Our goal here is a density of 3.04 g/cm³ for MgGeP2 (I-42d), within 0.01 g/cm³. We vary the biaxial strain in the (100) plane and calculate each setting with LDA in CP2K. Here the calculations cover -2, -1, 0, +1 and +2 % and no other settings.

Running first at 0 %, we get 3.07 g/cm³.

Right now we are too high. Here the physics helps: stretching a crystal usually lowers its density. That points us to +2 %, which gives 3.02 g/cm³.

If we draw a straight line through the last two points, it reaches the target near +1.2 %. We run the closest available setting, +1 %, and get 3.04 g/cm³.

This one lands close enough to 3.04 g/cm³, inside the tolerance, and the search ends.